## Locating a target ionisation energy among films with (110) faces

The aim was to find which of 11 films with (110) faces has an ionisation energy of 6.58 eV to within 0.20 eV. Candidates were calculated one after another with SIESTA 5.4.2 at the PBE level. All calculations were performed on geometries previously relaxed with PBEsol. For each candidate, the band gap obtained in earlier calculations is summarized in the table below.

```
candidate       crystal structure                    film  band gap (eV)
BaTe(110)               rock salt                  14.7 Å            1.8
Li4PC2N3(110)                Amm2                   8.0 Å            3.1
SiO2(110)                  rutile                   8.9 Å            3.5
Ca3BN3(110)                P4/mmm                  10.0 Å            0.9
AlP(110)                        –  10 Å, P at the surface            1.0
VCrO4(110)                   Cmcm                   4.6 Å            0.4
Sc3Ga2N5(110)              I4/mmm                   4.4 Å            0.6
Mg2As2O7(110)                C2/m                  15.3 Å            3.4
BN(110)               zinc blende                   6.4 Å            2.2
Mg2ZnSnO4(110)               I4mm                   6.5 Å            1.9
Sc4AlN5(110)               I4/mmm                   8.8 Å            0.4
```

The choice of the next candidate was based on earlier results for films with (110) faces, according to which a larger band gap is mostly accompanied by a higher ionisation energy. For Sc3Ga2N5(110), the first candidate, the ionisation energy was calculated as 3.63 eV. This result is too low, so a crystal with a larger band gap was chosen next: BN(110), whose band gap is 2.2 eV. It gave 6.53 eV. This crystal matches the target of 6.58 eV within the tolerance and was accordingly taken as the result of the search.